The goal is a formation energy of 0.111 eV/atom for AlH3 (Fd-3m), within 0.020 eV/atom. We look for the share of Al replaced by Ga that gives it. The runs use r2SCAN in GPAW. There are runs at 0, 25, 50, 75 and 100 %. Those are the only settings we can use.

The first run is at 100 %. It gives 0.253 eV/atom.

With the extreme setting yielding an excessive value in the first run, the remaining candidates all lie on a single side. The subsequent calculation at 50 % returns 0.112 eV/atom.

This is close enough to 0.111 eV/atom. We are done, after two runs.